Which of the crystals of space group C2/m has the required transverse speed of sound?

Here we search 11 crystals of space group C2/m for a transverse speed of sound of 2.3 km/s, allowing 0.1 km/s either way. Every calculation is a PBEsol run in the unnamed code, made for one candidate before moving on.

Earlier calculations have provided the volume per atom for every candidate. These are collected in the following table.

| candidate | volume per atom (Å³) |
|---|---|
| MgVSe2 | 18.764 |
| Si3Ge | 20.640 |
| TaV2MoC4 | 9.684 |
| Li3InCo2O6 | 8.912 |
| Mg2Nb2O7 | 13.475 |
| TaCo5 | 11.317 |
| Sn5PbTe6 | 31.445 |
| Y2InCu3O6 | 14.641 |
| GeSn2Te2Se2 | 27.295 |
| Ba2LaTaO6 | 15.844 |
| Bi8TeSe3O8 | 18.646 |

Previous results for crystals of space group C2/m suggest that a larger volume per atom generally accompanies a lower transverse speed of sound. The choice of candidate is guided by this. The first candidate is Li3InCo2O6, whose transverse speed of sound comes out at 3.2 km/s. Too high, so a larger volume per atom is wanted. We take Ba2LaTaO6 (15.844 Å³), which yields 2.5 km/s. Drawing a straight line through the two most recent results, we expect the target near a volume per atom of 17.825 Å³. The closest remaining candidate is Bi8TeSe3O8, at 18.646 Å³, which yields 1.9 km/s. After three runs, the position is as follows. The search rule and the values already obtained place the wanted volume per atom between 15.844 Å³ and 18.646 Å³, yet no remaining candidate lies within those limits. The nearest we came was Ba2LaTaO6, with 2.5 km/s.